**Finding the strain along [001] under uniaxial stress for a set band gap in Si2GeN4 (Cc)**

Here, PBEsol calculations in VASP locate the strain along [001] under uniaxial stress that gives Si2GeN4 (Cc) a band gap of 3.299 eV to within 0.004 eV. Only the settings -3, -2, -1 and 0 % are available for this search.

The first run, at 0 %, gives 3.387 eV. The first result, from a setting at the end of the range, lies above the target. The remaining settings all lie on one side, and the search picks -1 % from them. This run returns 3.384 eV. The step went the right way and stopped short, so the run at -3 %, further along, follows and gives 3.297 eV. This result is close enough to 3.299 eV, and the search ends after three runs.

The table below lists every run described above, in the order of execution.

| strain (%) | band gap (eV) |
|---|---|
| 0 | 3.387 |
| -1 | 3.384 |
| -3 | 3.297 |